At which biaxial strain in the (0001) plane does Cd4Te3Se (P3m1) reach an in-plane stress of -1.417 GPa, within 0.100 GPa? We answer that by running MACE-MPA-0 calculations in MACE 0.3.16. The runs are limited to -2, -1, +1 and +2 %, with nothing in between.

First try: +1 %, which gives 0.633 GPa. We know that more stretching needs more tensile stress. With the current value too high, the sensible next step is -1 %, and that gives -0.676 GPa. From a straight line through the last two runs, the target should be around -2.1 %. We run at -2 %, the nearest available setting, and get -1.395 GPa. This is close enough to -1.417 GPa, within the tolerance, so the search is done after three runs.